Using the unnamed code with r2SCAN, runs for Ni3Pt (Cu3Au type) at different values of biaxial strain in the (001) plane are made until the maximum zone-centre phonon frequency without LO shift comes within 0.4 cm⁻¹ of 251.5 cm⁻¹. Available settings for the runs: 0, +0.5, +1 and +1.5 %, and no others.

Run 1, at 0 %, comes out at 257.7 cm⁻¹. With the starting run at the edge of the range and its value too high, all remaining candidates lie on one side. Result for +1 %: 251.4 cm⁻¹. That is within tolerance, so the search stops here.